Finding the biaxial strain in the (10-10) plane that gives Si4GeSnC4 (P3m1) a desired volume per atom

Suppose we need the volume per atom of Si4GeSnC4 (P3m1) to be 13.09 Å³, within 0.04 Å³. Calculations with r2SCAN in VASP tell us which biaxial strain in the (10-10) plane achieves this. Calculations are available only at the following settings: -2, -1, 0, +1 and +2 %.

Starting at 0 %, the result is 13.20 Å³.

With the result too high, we can rely on a simple physical fact: stretching a crystal usually gives it more volume. The setting that this suggests next is -2 %, and it gives 12.82 Å³.

The last two runs, joined by a straight line, suggest about -0.6 %. We therefore try -1 %, the nearest available setting, which gives 13.00 Å³.

The two neighbouring settings -1 % and 0 % bracket the target of 13.09 Å³, and neither comes within the tolerance. The nearer result belongs to -1 % and equals 13.00 Å³. Drawing a straight line between the two results suggests that the target would be reached at about -0.5 %.